The question was which of 14 crystals of three elements would reach an effective electron mass of 0.17 mₑ, to within 0.02 mₑ. To answer it, the effective electron mass was calculated for one candidate after another with PBEsol, using PySCF 2.15.1. For the geometry, structures that had previously been relaxed with r2SCAN were used. The table below lists the band gap of each candidate, taken from earlier calculations.

| candidate | structure | band gap (eV) |
|---|---|---|
| B3P2N | P3m1 | 0.79 |
| Sc5GaN6 | P-6m2 | 0.94 |
| K2SnCl6 | Fm-3m | 2.32 |
| TaRuAs | half-Heusler | 0.47 |
| Cd5Se4S | R3m | 0.41 |
| TaIrGe | half-Heusler | 0.90 |
| Rb2AgI3 | P-3m1 | 2.22 |
| TaRuP | half-Heusler | 0.52 |
| Cs2SnCl6 | Fm-3m | 2.62 |
| KNbO3 | R3m | 2.22 |
| K2CuSb | Cmcm | 1.05 |
| CsAuBr3 | I4/mmm | 0.56 |
| Y5GaN6 | P-6m2 | 0.98 |
| B3AsP2 | P3m1 | 0.99 |

Among crystals of three elements, a larger band gap had mostly come with a larger effective electron mass in earlier results, so this trend was followed when picking candidates. The first calculation was for Sc5GaN6, and the result was 0.52 mₑ. This was too high, so a crystal with a smaller band gap was chosen next: Cd5Se4S, whose band gap was 0.41 eV. It gave 0.05 mₑ. The last two results, joined by a straight line, pointed to a band gap of about 0.55 eV. The next candidate was therefore CsAuBr3, with 0.56 eV, and it gave 0.17 mₑ. This was the crystal that was being looked for, so the search ended.